Using PBEsol in GPAW 26.7.0, we searched for the pressure at which the lattice parameter a of Y3CF5 (P-62m) came to 6.44 Å, within 0.01 Å. For this question, the available settings were 0, 2, 4 and 6 GPa, and each run used one of these values.

The first run, at 0 GPa, gave 6.50 Å. At this point the value was too high. From physics, pressure usually shortens the lattice parameters. Following this, 4 GPa was run next and gave 6.39 Å. A linear estimate from the last two runs put the target at about 2.2 GPa. The closest setting available was 2 GPa, and the run there gave 6.44 Å. Since this lay within the tolerance, no further runs were needed, and three runs had been made in total.